# Finding the pressure that gives Ta3Nb4N7 (C2/m) the right volume per atom

To settle which pressure yields a volume per atom of 10.34 Å³ for Ta3Nb4N7 (C2/m), within 0.01 Å³, a series of PBEsol calculations was run in VASP. Because runs can only be performed at 0, 1.5, 3 and 6 GPa, the question comes down to choosing among these settings.

At 0 GPa, the opening run comes out at 10.52 Å³. So far the result is too high. Physics offers a guide here: pressure lowers the volume per atom. Following that hint, the next run uses 1.5 GPa and yields 10.47 Å³. A straight line through the last two runs reaches the target at about 5.4 GPa. The nearest available setting is 6 GPa, which gives 10.34 Å³. That falls inside the tolerance, which brings the search to a close.